Goal: find which of 12 crystals of space group Imm2 has a lattice thermal conductivity at 300 K of 31.37 W/(m K), within 2.00 W/(m K). We calculate the lattice thermal conductivity at 300 K one candidate at a time with PET-MAD-S 1.6 in UPET. Earlier calculations give the Debye temperature for each candidate, listed in the table below.

```json
[
  {"candidate": "Al2GaP3", "elastic Debye temperature (K)": 489},
  {"candidate": "Al2Ga2InP5", "elastic Debye temperature (K)": 417},
  {"candidate": "Al2Ga2InN5", "elastic Debye temperature (K)": 637},
  {"candidate": "Al5Sb2As3", "elastic Debye temperature (K)": 333},
  {"candidate": "Al3Sb2As", "elastic Debye temperature (K)": 307},
  {"candidate": "Al3P2N", "elastic Debye temperature (K)": 653},
  {"candidate": "Ga5As4P", "elastic Debye temperature (K)": 337},
  {"candidate": "Ga2In3As5", "elastic Debye temperature (K)": 265},
  {"candidate": "Ga3Sb2As", "elastic Debye temperature (K)": 273},
  {"candidate": "Cu2GeTe3", "elastic Debye temperature (K)": 216},
  {"candidate": "In3Sb2As", "elastic Debye temperature (K)": 203},
  {"candidate": "Ga2In3N5", "elastic Debye temperature (K)": 456}
]
```

Among crystals of space group Imm2, a higher Debye temperature mostly goes with a higher lattice thermal conductivity at 300 K, according to earlier results. The search uses this to pick candidates. We start with Ga3Sb2As and get 22.11 W/(m K). Too low. We pick Ga5As4P with a higher Debye temperature of 337 K and obtain 27.55 W/(m K). From the last two results, a straight line places the target at a Debye temperature of about 382 K. Al2Ga2InP5, with 417 K, lies closest and yields 29.82 W/(m K). This is the crystal we want, and the search ends.